The task is to find, among 12 crystals that contain germanium, a crystal with a minimum direct gap of 3.8 eV, within 0.1 eV. Candidates are calculated one after another with revPBE+D3(BJ) in CP2K.

Values of the mean nearest-neighbour distance from earlier calculations are available for all candidates and are listed below.

| candidate | mean nearest-neighbour distance (Å) |
|---|---|
| GeO2 (Ima2) | 1.755 |
| In2Ge2O7 (Fd-3m) | 1.969 |
| Ge2CO2 (I-4m2) | 1.847 |
| Mg2GeSnO6 (R3) | 1.969 |
| Si2GeSnO8 (Pmmm) | 1.829 |
| GeC (zinc blende) | 1.974 |
| SiGeO4 (P6_3mc) | 1.631 |
| SiGeO4 (P321) | 1.673 |
| Rb2GeSnIBr5 (Pmmm) | 3.055 |
| Ge2N2O (Cmc2_1) | 1.802 |
| ZnGeP2 (I-42d) | 2.323 |
| Ge3N4 (Fd-3m) | 1.929 |

The choice is guided by earlier results for crystals that contain germanium, which show that those with a larger mean nearest-neighbour distance mostly have a smaller minimum direct gap.

The search opens with In2Ge2O7. Its minimum direct gap is 1.3 eV. The result falls short of the target. The next candidate therefore has a smaller mean nearest-neighbour distance: SiGeO4 (P321) (1.673 Å), which gives 3.8 eV. Since this is within the tolerance, this crystal is the one that was looked for.